**Searching crystals that contain ruthenium for a given density**

This search goes through 13 crystals that contain ruthenium for a density of 7.502 g/cm³, within 0.200 g/cm³. PBEsol calculations in VASP treat one candidate at a time. Known mean atomic mass of the candidates:

\begin{tabular}{lrr}
\hline
candidate & structure & mean atomic mass (u) \\
\hline
TiCuRuW & P4mm & 99.1 \\
Co2PdRu2Si10 & R3m & 47.2 \\
Al3Co2Ru & P4/mmm & 50.0 \\
SrZrRuPbO6 & I-4 & 58.3 \\
Co2PdRuSi8 & Pmmm & 45.8 \\
Hf2CoRu3Si4 & C222 & 83.1 \\
NiPd2RuGe2 & P-4m2 & 86.3 \\
RbRu2O6 & Fd-3m & 42.6 \\
AgRu3Si2 & P6/mmm & 77.9 \\
CoRu3Si8 & Pm-3m & 48.9 \\
Ba2TiRuO6 & Pmm2 & 52.0 \\
Ni2RuSi6 & I4/mmm & 43.0 \\
ZrHfRu4Si4 & P4/mmm & 78.6 \\
\hline
\end{tabular}

Earlier results for crystals that contain ruthenium show that those with a higher mean atomic mass mostly have a higher density. This guides the choice of candidate. For Co2PdRu2Si10, the first candidate, the density comes out as 5.594 g/cm³. The result falls short of the target, so a crystal with a higher mean atomic mass follows. SrZrRuPbO6, with 58.3 u, gives 7.498 g/cm³. This crystal meets the target of 7.502 g/cm³, and the search ends after two runs.